Question: at what biaxial strain in its plane does the minimum direct gap of MoTe2 (single layer) reach 1.135 eV, within 0.008 eV? I answered this with PBE calculations in Quantum ESPRESSO. The setting can only take the values -1, -0.5, 0, +0.5 and +1 %.

At 0 % the result is 1.056 eV. Below the target, and one run cannot tell which way to move. At -1 %: 1.138 eV. The target was 1.135 eV, and this result is within the tolerance, which ends the search.